We want to find the biaxial strain in the (0001) plane at which GaInO3 (R-3) has a band gap of 1.90 eV, within 0.02 eV. To find it, we use calculations with PBEsol, carried out in Quantum ESPRESSO. Calculations are available only at the following settings: -1.6, -0.8, 0, +0.8 and +1.6 %.

The first run, at +0.8 %, gives 1.64 eV. The result is too low, but one run says nothing about the direction. A second run at +1.6 % gives 1.52 eV. If we draw a straight line through the last two results, it meets the target near -0.93 %. We run at -0.8 %, the closest setting available, and obtain 1.82 eV. From a straight line through the two most recent results, the target lies at about -1.44 %. So the next run is at -1.6 %, the nearest available setting. It gives 1.89 eV. The search therefore ends after four runs, since the result is within the tolerance.